I searched 15 crystals of space group R-3m for a mean nearest-neighbour distance of 2.2485 Å, allowing 0.0400 Å either way, calculating one candidate at a time with HSE06 in the unnamed code. Each candidate is listed below with its mean atomic mass, known in advance.

| candidate | mean atomic mass (u) |
|---|---|
| CuBiO2 | 76.13 |
| InAgS2 | 71.70 |
| Nb2V3Mo | 72.43 |
| AlFeAu2O4 | 67.60 |
| Sn2Pb3S5 | 101.93 |
| CoNiS2 | 45.44 |
| BaReF6 | 54.69 |
| Zr4C3O | 52.12 |
| HgCN2 | 60.15 |
| InAgSe2 | 95.16 |
| InAgO2 | 63.67 |
| CoNiSe2 | 68.89 |
| Nb2Fe3Mo | 74.88 |
| VSiO2 | 27.76 |
| GaIn4N5 | 59.90 |

For crystals of space group R-3m, the earlier data suggest a pattern: the mean atomic mass and the mean nearest-neighbour distance mostly rise together. So when I needed a larger mean nearest-neighbour distance, I looked at candidates with a higher mean atomic mass.

I calculated Nb2V3Mo first. The result was 2.6671 Å. Too high. I picked Zr4C3O next, with a lower mean atomic mass of 52.12 u, and obtained 2.2834 Å. The value is close enough to 2.2485 Å, so this crystal is the one I wanted, found after two runs.